Locating a target minimum direct gap within crystals that contain gallium

The question is which of 9 crystals that contain gallium has a minimum direct gap equal to 1.0 eV to within 0.1 eV. Candidates are calculated one after another with AM05, using Elk. The geometries are those obtained from an earlier relaxation with PBE.

The following table gives the mean atomic mass of every candidate, which is available in advance.

```
candidate,structure,mean atomic mass (u)
GaN,wurtzite,42
GaAs,wurtzite,72
AlGa2As3,P3m1,65
GaAlP2,P-4m2,40
GaCuAsCl,I2_12_12_1,61
AlGaSbAs,R3m,73
GaP,wurtzite,50
YScGaN3,P3m1,41
AlGa2N3,P3m1,35
```

In earlier results for crystals that contain gallium, crystals with a higher mean atomic mass mostly had a smaller minimum direct gap, and this is used to direct the search.

The first candidate is YScGaN3. Its minimum direct gap is 1.8 eV. Above target. Selecting a higher mean atomic mass: GaCuAsCl, mean atomic mass 61 u, result 0.3 eV. Linear estimate: target at mean atomic mass ≈ 52 u. Nearest remaining candidate: GaP, mean atomic mass 50 u. Result: 1.3 eV. Outcome: no match. Expected range of mean atomic mass, derived from the results so far and the search rule: 50 u to 61 u. Untried candidates within this range: none. Closest computed value: 1.3 eV, for GaP. Runs performed: three runs.